The aim is a crystal with an ionisation energy of 5.81 eV, within 0.03 eV, chosen from 8 sheets that contain zirconium. Candidates are calculated one by one with LDA in SIESTA.

For each candidate the mean nearest-neighbour distance is already available from earlier calculations. I list them here.

```
candidate          form  mean nearest-neighbour distance (Å)
ZrHf2S6    single layer                               2.5132
ZrSn3S8    single layer                               2.5577
ZrBrN          2 layers                               2.3230
ZrS2           3 layers                               2.5358
Zr2HfSe6   single layer                               2.6513
ZrSe2          2 layers                               2.6699
ZrSn2S6    single layer                               2.5562
Zr3TeSeS4  single layer                               2.5802
```

I rely on a pattern seen earlier for sheets that contain zirconium: those with a larger mean nearest-neighbour distance mostly show a lower ionisation energy. I start with ZrS2, whose ionisation energy comes out at 6.32 eV. Since the value lies above the target, I choose a crystal with a larger mean nearest-neighbour distance. This is ZrSe2 (2.6699 Å), which gives 5.79 eV. The result lies within the tolerance of the target, which makes this the crystal I wanted.